Using MEAM in LAMMPS, we search for the thickness of a film with (001) faces at which the mean nearest-neighbour distance of TiN (rock salt) comes to 2.0752 Å, allowing a deviation of 0.0010 Å. Our calculations admit no settings other than 6.3, 10.4, 14.6 and 18.8 Å.

The search opens with a run at 14.6 Å. It yields 2.0897 Å.

The result lies above the target. Since a single run does not show the direction, we try 6.3 Å next and obtain 2.0756 Å. The value falls within the tolerance, which concludes the search.